Screening point defects in crystals that contain aluminium by substitution energy

This entry identifies which of 12 point defects in crystals that contain aluminium has a substitution energy of 0.439 eV, within 0.090 eV. It calculates the substitution energy for one candidate at a time with r2SCAN+SOC in the unnamed plane-wave code. For each candidate, the change in volume per atom is already known from earlier calculations:

```
candidate	crystal structure	defect	change in volume (%)
AlCo	CsCl type	Zn-doped, cell of 32 atoms	0.03
Al3Ni2	P-3m1	Pb-doped, cell of 30 atoms	2.32
NbAlRu2	Heusler	Cd-doped, cell of 32 atoms	1.04
AlPt3	Cu3Au type	Au-doped, cell of 32 atoms	0.47
TaAl3	I4/mmm	Nb-doped, cell of 36 atoms	0.09
AlCo2Si2	P-3m1	Sn-doped, cell of 45 atoms	1.52
Al	fcc	Sb-doped, cell of 36 atoms	2.09
AlPd	P2_13	Zn-doped, cell of 32 atoms	0.01
Al3Cu2	P-3m1	Zn-doped, cell of 30 atoms	-0.15
TiAlCu2	Heusler	Zn-doped, cell of 32 atoms	-0.33
Sc2AlSi2	P4/mbm	Ge-doped, cell of 30 atoms	0.11
LiZrAlPd	F-43m	Hf-doped, cell of 32 atoms	-0.27
```

Earlier results for point defects in crystals that contain aluminium show that those with a larger change in volume per atom mostly have a higher substitution energy. This guides the choice of candidates.

Starting with Ge-doped Sc2AlSi2, the search obtains 0.986 eV. Too high. A candidate with a smaller change in volume per atom follows, namely Zn-doped TiAlCu2 at -0.33 %, and yields 0.444 eV. This matches the target of 0.439 eV, and the search ends after two runs.